The target is an elastic constant C44 of 133.5 GPa, within 7.0 GPa, among 12 crystals of the Cu3Au type. Each candidate is calculated in turn with LDA, using SIESTA. Below, the volume per atom of each candidate is given as found in earlier calculations.

| candidate | volume per atom (Å³) |
|---|---|
| Au3Sn | 18.2 |
| VFe3 | 10.4 |
| Zn3Sb | 16.9 |
| AgMo3 | 15.1 |
| NbZn3 | 13.9 |
| ScIr3 | 14.4 |
| TaZn3 | 13.8 |
| PdPt3 | 14.6 |
| Fe3Sn | 12.8 |
| PdIr3 | 13.9 |
| Mg3P | 18.4 |
| ZnAu3 | 16.0 |

For crystals of the Cu3Au type, earlier results show that the elastic constant C44 is mostly lower where the volume per atom is larger. This rule guides which candidate comes next. PdPt3 comes first. Its elastic constant C44 is 107.5 GPa. Since the result falls short of the target, TaZn3 follows, its volume per atom being smaller at 13.8 Å³. The result is 129.8 GPa. With this result, the crystal sought has been found, and the search stops after two runs.